# A search of silicon-doped crystals for a chosen substitution energy

Calculations with MACE-MPA-0+D3(BJ) in MACE are used, one candidate at a time, to find which of 14 silicon-doped crystals reaches a substitution energy of 3.23 eV, allowing 0.10 eV. Earlier calculations have already provided the change in volume per atom of every candidate, summarised in the table that follows.

```
candidate	crystal structure	defect	change in volume (%)
Mg3ZnGe2O8	R-3m	Si-doped, cell of 28 atoms	-1.768
CdGeAs2	I-42d	Si-doped, cell of 32 atoms	-0.799
Ga3AlAs4	Pm	Si-doped, cell of 32 atoms	-1.087
ZrHfO4	P-4m2	Si-doped, cell of 24 atoms	-2.493
ScAlN2	R-3m	Si-doped, cell of 32 atoms	-0.820
Al4TeSe2S	P3m1	Si-doped, +0.75% biaxial strain in the (0001) plane, cell of 32 atoms	-0.572
AlGa2AsP2	P3m1	Si-doped, cell of 24 atoms	-0.053
WS2	P6_3/mmc	Si-doped, cell of 24 atoms	1.279
Sb2AsS2	C2/m	Si-doped, cell of 30 atoms	-0.362
Al4TeSeS2	P3m1	Si-doped, cell of 32 atoms	0.132
BaO2	I4/mmm	Si-doped, cell of 24 atoms	3.765
InAlSb2	P-4m2	Si-doped, −2.25% biaxial strain in the (001) plane, cell of 32 atoms	-0.200
Al3AsPN	P3m1	Si-doped, cell of 24 atoms	0.298
BaHgGeSe4	Ama2	Si-doped, cell of 28 atoms	-0.500
```

Earlier results for silicon-doped crystals show that those with a larger change in volume per atom mostly have a higher substitution energy, and this guides the choice of candidates.

1. Starting with Si-doped CdGeAs2, the calculation gives -0.15 eV.
2. Since the result lies below the target, the next candidate should have a larger change in volume per atom. The crystal Si-doped WS2, with 1.279 %, gives 2.87 eV.
3. That is too low, so a crystal with a larger change in volume per atom is chosen next: Si-doped BaO2, whose change in volume per atom is 3.765 %. It gives 3.23 eV.

With this the result falls inside the tolerance, which identifies the crystal that was looked for.